This search goes through 8 crystals that contain titanium to find one with a density of states near the Fermi level of 0.330 states/eV per atom within 0.030 states/eV per atom. Candidates are calculated one by one using LDA in VASP 6.6.1.

Earlier calculations give the mean nearest-neighbour distance for each of the candidates, as listed below.

\begin{tabular}{lrr}
\hline
candidate & structure & mean nearest-neighbour distance (Å) \\
\hline
Ca2TiRuO6 & P4/mmm & 2.051 \\
TiCu & CsCl type & 2.603 \\
TiW & Cmmm & 2.675 \\
Ti4ZnSnN2 & P-6m2 & 2.246 \\
TiMo2 & CdI2 type & 2.660 \\
TiCo & P4/nmm & 2.365 \\
TiNb2CN2 & P3m1 & 2.161 \\
TiTaGe2 & P4/mmm & 2.744 \\
\hline
\end{tabular}

Earlier results for crystals that contain titanium show that those with a larger mean nearest-neighbour distance mostly have a higher density of states near the Fermi level. We use this to guide the choice. We start with TiCu, which gives 1.399 states/eV per atom. Too high. We pick Ca2TiRuO6, whose mean nearest-neighbour distance is smaller at 2.051 Å, and obtain 0.317 states/eV per atom. That matches the target within the tolerance, and the search ends with this crystal.